## Identifying a crystal with a specified band gap among crystals of space group Cm that contain nitrogen

We sought the crystal among 12 crystals of space group Cm that contain nitrogen whose band gap is 1.71 eV, within 0.10 eV. The band gap was calculated for one candidate at a time with r2SCAN in GPAW 26.7.0. The geometries come from an earlier relaxation with PBE.

The following table lists the mean atomic mass, which is known for every candidate.

```
candidate   mean atomic mass (u)
AlGa2SbN2                  52.70
AlGa5N6                    38.30
Sc2AlInN4                  35.97
ScAl3N4                    22.74
GaIn5AsN5                  65.73
Al3Ga2InN6                 34.94
GaIn5N6                    60.66
Al2Ga2AsN3                 38.79
YGaN2                      46.66
YGa4InN6                   47.22
Y5GaN6                     49.86
YScGa4N6                   41.40
```

For crystals of space group Cm that contain nitrogen, earlier results indicate that the band gap is mostly smaller where the mean atomic mass is higher. The choice of candidates follows this trend.

The first calculation, for Al2Ga2AsN3, gave 0.00 eV. Since the value was below the target, we chose a crystal with a lower mean atomic mass. The choice was Al3Ga2InN6, at 34.94 u, which gave 2.43 eV. The last two results define a straight line that reaches the target at a mean atomic mass of about 36.08 u. The nearest remaining candidate, Sc2AlInN4 with 35.97 u, gave 1.73 eV. It is therefore the crystal that was looked for. The search required three runs.